## Finding the strain along [0001] under uniaxial stress at which NbW2CN2 (P-6m2) has the desired uniaxial stress

Calculations with LDA, run in VASP, are used to find the strain along [0001] under uniaxial stress that gives NbW2CN2 (P-6m2) a uniaxial stress of 16.33 GPa within 2.00 GPa. Runs may be made at -2.4, -1.2, +1.2 and +2.4 %. No other settings are possible.

Starting at +1.2 %, the result is 9.03 GPa. It is known that more stretching needs more tensile stress. With the current value too low, this points to +2.4 % as the next setting, which gives 17.69 GPa. This agrees with the target of 16.33 GPa within the tolerance. The search stops. Interpolating between the runs gives about +2.21 % for a value of exactly 16.33 GPa.